The question addressed is which strain along [100] under uniaxial stress gives BaFe2S3 (Cmcm) a transverse strain of -0.425 % to within 0.040 %. The answer comes from a series of PET-MAD-S 1.6 calculations in UPET. The available settings are -1.5, -0.75, +0.75 and +1.5 %, and runs at any other setting are not possible.

The search begins at -1.5 %, where the calculation gives 0.436 %. It is known that a crystal that is stretched in one direction usually shrinks across it. With the value so far too high, the workflow continues on the side this indicates and calculates +0.75 %, which yields -0.217 %. Drawing a straight line through the two most recent results puts the target near +1.47 %, so the next run uses the closest available setting, +1.5 %, and obtains -0.429 %. Since the result falls inside the tolerance, the search is complete after three runs.